Wanted is the biaxial strain in the (001) plane at which the density of Si2GeC (P-4m2) comes to 3.705 g/cm³, give or take 0.009 g/cm³. The answer comes from calculations with PBE in GPAW 26.7.0. The available settings are limited to -2, -1, 0, +1 and +2 %.

The first run is at 0 % and gives 3.796 g/cm³. So far the value is too high. It is known that stretching a crystal usually lowers its density. This points to +1 % as the next setting. The result is 3.753 g/cm³. A straight line through the last two runs reaches the target near +2.1 %. The nearest available setting is +2 %, which gives 3.711 g/cm³. This meets the target of 3.705 g/cm³. The search took three runs.